# Search among crystals of space group Cm for a crystal with a set maximum zone-centre phonon frequency without LO shift

Among 11 crystals of space group Cm, a crystal with a maximum zone-centre phonon frequency without LO shift of 680.1 cm⁻¹, within 30.0 cm⁻¹, is sought. Candidates are calculated one after the other with SevenNet-l3i5 in SevenNet. For each candidate, the bulk modulus has been determined in earlier calculations. These values are collected in the table below.

```
candidate	bulk modulus (GPa)
Sc2SiGeO7	147
Mg3Pb3Se2S4	48
Al3Ga2InP6	73
Al2In4As3N3	65
Mg2Cd3Te4Se	35
Al2GaAsP2	76
In2SiGeO7	132
CrW2MoN4	321
Zn4CdCuO6	115
Zn2CdNiO4	95
In7SbAs2P4	50
```

Among crystals of space group Cm, a higher bulk modulus has mostly been found together with a higher maximum zone-centre phonon frequency without LO shift in earlier results. The choice of the next candidate is guided by this.

1. A first calculation was made for Al3Ga2InP6, giving 409.1 cm⁻¹.
2. The value is too low. The search moves to a higher bulk modulus. For Sc2SiGeO7, with 147 GPa, the result is 1037.7 cm⁻¹.
3. Since the result was too high, Zn2CdNiO4 was chosen next for its lower bulk modulus of 95 GPa. A value of 484.1 cm⁻¹ was obtained.
4. Drawing a straight line through the last two results gives a bulk modulus of about 113 GPa for the target. Among those left, Zn4CdCuO6 (115 GPa) is nearest, and it yielded 513.2 cm⁻¹.
5. Since the result was too low, In2SiGeO7 was chosen next for its higher bulk modulus of 132 GPa. A value of 1030.5 cm⁻¹ was obtained.

At this stage the search is considered complete, with no crystal found. The results so far, read together with the search rule, point to a bulk modulus between 115 GPa and 132 GPa. No untried candidate is located in that range. Of all the results, the one for Zn4CdCuO6 came closest, at 513.2 cm⁻¹. The total effort amounted to five runs.